### Screening crystals that contain cadmium for a chosen refractive index

Of 9 crystals that contain cadmium, one was sought with a refractive index of 2.363, within 0.040. The refractive index was calculated candidate by candidate, using r2SCAN in the unnamed code.

Values of band gap from earlier calculations, one per candidate:

| candidate | structure | band gap (eV) |
|---|---|---|
| ZnCd2Te3 | Cmc2_1 | 1.4 |
| CaMgCdO3 | C2/m | 2.2 |
| RbCdF3 | cubic perovskite | 4.0 |
| CdTiO3 | R-3 | 3.5 |
| In2CdTe4 | I-4 | 1.4 |
| CdCO3 | R-3c | 3.5 |
| CdSiO3 | R-3 | 3.1 |
| Zn3CdSe2S2 | R3m | 1.8 |
| Li2CdSnS4 | Pmn2_1 | 2.5 |

For crystals that contain cadmium, earlier results showed band gap and refractive index moving in opposite directions: where the band gap was larger, the refractive index was mostly lower. The candidates were chosen accordingly.

The first crystal calculated was CaMgCdO3, with a result of 1.890. Below target, so the search went to ZnCd2Te3, whose band gap of 1.4 eV is smaller. Result: 2.732. A linear estimate gave a band gap of about 1.8 eV for the target. Among the remaining crystals, Zn3CdSe2S2 (1.8 eV) came nearest. It gave 2.439. Stopped the search after three runs. The results and the search rule placed the band gap of the wanted crystal between 1.8 eV and 2.2 eV. No remaining candidate had a band gap in that range. The closest was Zn3CdSe2S2, with 2.439.